The question here is at which pressure the density of LaYAl2O6 (P4/mmm) reaches 6.10 g/cm³, within 0.01 g/cm³. Calculations with PBE in VASP 6.6.1 answer it. Since the calculations can only be done at 0, 2.5, 5 and 7.5 GPa, the question really comes down to which of these settings gets closest.

At 0 GPa, the starting point, the result is 5.89 g/cm³. The current result is too low, and pressure raises the density. Putting those two together, the next setting to try was 5 GPa. It gave 6.03 g/cm³.

From the last two runs, a linear estimate gives about 7.5 GPa. Taking the nearest available setting, 7.5 GPa, the result is 6.10 g/cm³. That is close enough to 6.10 g/cm³, so no further runs were needed.